Here we search 10 crystals of space group C222 for one with a band gap of 4.783 eV, with a tolerance of 0.200 eV. Each step is an mBJ calculation in VASP for a single candidate. The geometry of each crystal comes from an earlier relaxation with r2SCAN, a separate method. For every candidate, the mean atomic mass is already known. The table lists it.

```
candidate    mean atomic mass (u)
Zr2HfGeO8                   46.80
Zr2HfSnO8                   50.64
HfSn3O8                     55.22
GeC2O6                      21.41
Ti2GeO6                     29.37
Zr3HfSe8                    90.33
AlIn3Tl2Sb6                125.90
Si2SnO6                     30.10
Zr2HfSiO8                   43.08
ScNb2AlO8                   32.15
```

Earlier results tell us something helpful about crystals of space group C222: those with a higher mean atomic mass mostly have a smaller band gap. We let this guide the search. Our first calculation is for Zr3HfSe8, with a result of 0.364 eV. To bring the value up toward the target, we try GeC2O6, with a lower mean atomic mass of 21.41 u. The result is 6.347 eV. From a linear estimate through the last two points, the target lay near a mean atomic mass of 39.43 u. The nearest candidate left was Zr2HfSiO8, with 43.08 u. Its result was 4.206 eV. A linear estimate from the last two results suggests a mean atomic mass of about 37.24 u. Among the crystals still left, ScNb2AlO8 is nearest, at 32.15 u. Its result is 2.611 eV. The result for ScNb2AlO8 moved away from the target, against the rule of thumb. So the mean atomic mass is not all that counts, and we go on with the search. We are below the target, so we go to Ti2GeO6, whose mean atomic mass of 29.37 u is lower. This gives 4.648 eV. This lies within the tolerance, so the search ends with this crystal.